## Screening crystals of two elements for a target density

The search covered 13 crystals of two elements, and the aim was a density of 3.048 g/cm³, within 0.300 g/cm³. The density was obtained for each candidate in turn with PBE in the unnamed code.

Already known for all candidates was the mean atomic mass, as shown in the following table.

| candidate | structure | mean atomic mass (u) |
|---|---|---|
| Cd2Se3 | R-3m | 92.35 |
| SiSe3 | Imma | 66.25 |
| BP4 | P-6m2 | 26.94 |
| MnAl5 | P6/mmm | 31.64 |
| PdGe4 | P6/mmm | 79.39 |
| NaW3 | P4/mmm | 143.63 |
| TiAl | P4/mmm | 37.42 |
| HfB2 | R-3m | 66.70 |
| SiO3 | ReO3 type | 19.02 |
| WSi4 | Amm2 | 59.24 |
| InSb | rock salt | 118.29 |
| Cd2I3 | P4/mmm | 121.10 |
| As2I3 | P-3m1 | 106.11 |

Earlier results for crystals of two elements had shown that those with a higher mean atomic mass mostly had a higher density, and this guided the choice.

1. The first candidate was InSb, whose density came out at 6.755 g/cm³.
2. The result exceeded the target, and a candidate with a lower mean atomic mass was chosen, HfB2 at 66.70 u. This gave 9.431 g/cm³.
3. The calculation for HfB2 went against the rule of thumb and led away from the target. Evidently more than the mean atomic mass mattered. The search went on. Since the result was too high, the search moved to SiO3, a crystal with a lower mean atomic mass of 19.02 u. Its value was 3.012 g/cm³.

With this, the crystal in question had been found, and the search concluded.